This search seeks the biaxial strain in the (100) plane for which Zn2Al3 (C2/m) has a volume per atom of 15.59 Å³, with a tolerance of 0.02 Å³. Each run is a PBEsol calculation performed in SIESTA 5.4.2. Within this study, a crystal can be evaluated at -1, 0, +1 and +2 % only.

The search begins at 0 %, where the result is 15.28 Å³. The result up to this point is too low. Given that stretching a crystal usually gives it more volume, the setting +1 % is examined next. It gives 15.44 Å³.

A linear estimate from the two latest runs gives approximately +1.9 %. The nearest available setting is +2 %, where the result is 15.60 Å³. This agrees with the target of 15.59 Å³ within the tolerance, and the search ends after three runs.